What biaxial strain in the (111) plane puts the volume per atom of Cu3Pd (Cu3Au type) at 12.04 Å³? Within 0.02 Å³ is good enough. We try settings one by one with PET-OMAD-S in UPET. We can't pick any setting we like. We can run at -1, 0, +1 and +2 %, and only there.

The first run is at 0 %, and it gives 12.21 Å³. Our value is too high. Because stretching a crystal usually gives it more volume, the next step is −1 %. It gives 12.05 Å³. Close enough to 12.04 Å³. We can stop.